# Screening films with (11-20) faces for a target ionisation energy

Among 10 films with (11-20) faces, I am looking for one with an ionisation energy of 4.903 eV, within 0.050 eV. I calculate the ionisation energy one candidate at a time with PBEsol+D3(BJ) in GPAW 26.7.0. I did not relax the structures in this step. They come from an earlier relaxation with PBEsol. I start from earlier calculations, which give the band gap for every candidate:

```
candidate,crystal structure,film,band gap (eV)
Ga4Sb2AsP(11-20),–,"8 Å, P at the surface",0.8
AlInAs2(11-20),R3m,10.4 Å,0.8
Ga2AsN(11-20),P3m1,7.1 Å,0.6
ZnSiN2(11-20),P3m1,7.6 Å,1.1
AlGaSbAs(11-20),R3m,8.4 Å,0.8
Li2IBr(11-20),–,"8 Å, I at the surface",4.6
ZnCdSeS(11-20),R3m,8.1 Å,1.7
Ga4Sb2AsN(11-20),–,"8 Å, N at the surface",0.3
MgZnTe2(11-20),P3m1,11.0 Å,2.1
MgZn3O4(11-20),P3m1,8.1 Å,1.6
```

I used a trend from earlier results for films with (11-20) faces. Those with a larger band gap mostly also have a higher ionisation energy.

Starting with Li2IBr(11-20), I get 6.793 eV for the ionisation energy. The value is above the target. I therefore chose ZnSiN2(11-20), with its smaller band gap of 1.1 eV, and got 5.244 eV. Drawing a straight line through the two latest results suggests a band gap of roughly 0.3 eV. The closest remaining crystal is Ga4Sb2AsN(11-20), at 0.3 eV, which yields 4.572 eV. From a linear estimate over the last two runs, the band gap should be about 0.7 eV. The closest remaining candidate is Ga2AsN(11-20) at 0.6 eV, which gives 4.938 eV. This crystal meets the target of 4.903 eV, and I stopped the search here.